A search over share of Hg replaced by Zn for a chosen band gap of MgCdHg2Te4 (Pmm2)

To find the share of Hg replaced by Zn at which MgCdHg2Te4 (Pmm2) had a band gap of 0.6 eV, within 0.1 eV, a series of r2SCAN calculations was run in VASP. The calculations were restricted to the settings 0, 25, 50, 75 and 100 %, and no other values were accessible.

The first value obtained, at 25 %, was 0.9 eV. The value lay above the target, but one run did not indicate the direction of change. A second run at 0 % gave 0.6 eV. This was within the tolerance, and the search ended there.